**A target maximum gap near the Fermi level among point defects in crystals that contain aluminium**

I look for a maximum gap near the Fermi level of 1.55 eV, within 0.04 eV, among 9 point defects in crystals that contain aluminium. The calculations are done with PBEsol in VASP, one crystal at a time.

From earlier calculations I already know the change in volume per atom of each candidate:

| candidate | crystal structure | defect | change in volume (%) |
|---|---|---|---|
| Al4Sb2AsP | R3m | Zn-doped, cell of 32 atoms | -0.64 |
| AlGa3Sb2As2 | P-4m2 | Zn-doped, cell of 32 atoms | -0.61 |
| Sc2AlInN4 | P2/m | Ti-doped, cell of 32 atoms | 0.39 |
| Al2GaB2N5 | Cm | 12.5% Mg | 0.85 |
| Al3As2P | P3m1 | 16.7% Sn | 4.75 |
| Al2Ga2SbAs3 | C2 | Si-doped, cell of 32 atoms | -0.13 |
| Al3AsP2 | P3m1 | Ga-doped, cell of 24 atoms | -0.12 |
| Al2AsP | P3m1 | In-doped, cell of 36 atoms | 1.12 |
| AlGa3P4 | P-4m2 | As-doped, cell of 32 atoms | 0.76 |

I rely on a pattern seen earlier for point defects in crystals that contain aluminium: those with a larger change in volume per atom mostly show a larger maximum gap near the Fermi level. The first candidate is Ti-doped Sc2AlInN4. It gives 0.92 eV. Too low, then. I move to In-doped Al2AsP, whose change in volume per atom is larger at 1.12 %, and get 1.54 eV. That meets the target 1.55 eV within the tolerance, so the search ends with this crystal.